Which isotropic strain gives BeS (zinc blende) a width of the top valence band of 4.09 eV, to within 0.04 eV? We find out by calculating with LDA in the unnamed plane-wave code. Here the calculations cover -3, -2.5, -2, -1.5, -1, 0, +0.5, +1, +1.5, +2, +2.5 and +3 % and no other settings.

Our first try is at +3 %, and it comes out at 3.15 eV. Starting at an end of the range, we get a value that is too low. That leaves one direction to search in. +2 % comes next and gives 3.29 eV.

If we draw a straight line through the last two points, it reaches the target near -3.71 %. We run the closest available setting, -3 %, and get 4.06 eV. We now hit 4.09 eV within the tolerance, which finishes the search after three runs.